The task is to find the biaxial strain in the (110) plane that gives TaNb2AlW4 (P4/mmm) a mean nearest-neighbour distance of 2.8017 Å. The result may differ from the target by 0.0010 Å. Each run uses PBE in VASP. Calculations are available only at 0, +1.2, +2.4 and +3.6 %.

At 0 %, the first run gives 2.7842 Å. The current value is too low. From physics, stretching a crystal usually moves its atoms apart. The search therefore moves to +2.4 %. This run gives 2.8016 Å. The result lies within the tolerance. The search took two runs in total.